Among 10 crystals of space group Cc that contain selenium, one with a volume per atom of 27.676 Å³ is sought. The tolerance is 0.400 Å³. Calculations run one by one with VASP 6.6.1 and PBEsol.

The mean atomic mass of each candidate is already known. The table lists it.

```
candidate  mean atomic mass (u)
Ga2TeSeS                  75.62
GaAgSeS                   72.16
LiAgSe3C                  60.62
InCdAgSe3                 95.34
InAgTeSe                 107.32
BaTeSe                   114.63
AlAgSeS                   61.47
InAgSeS                   83.43
Sr2SeSO2                  53.04
GaCuTeSe                  84.96
```

Among crystals of space group Cc that contain selenium, a higher mean atomic mass mostly goes with a larger volume per atom. This rule comes from earlier results. It is used to pick the next candidate.

First, BaTeSe is calculated. It gives 36.065 Å³. The target is lower. Hence InAgSeS is tried, whose mean atomic mass is lower at 83.43 u. Its value is 25.473 Å³. The linear estimate from the last two results is a mean atomic mass of roughly 89.92 u. GaCuTeSe, with 84.96 u, is the closest of those left, and its result is 24.054 Å³. The step to GaCuTeSe went the wrong way. The rule of thumb does not always hold. The mean atomic mass is one factor among others. A result that is too low calls for a higher mean atomic mass. The candidate InCdAgSe3 has 95.34 u. It yields 27.664 Å³. This crystal is the one that was looked for.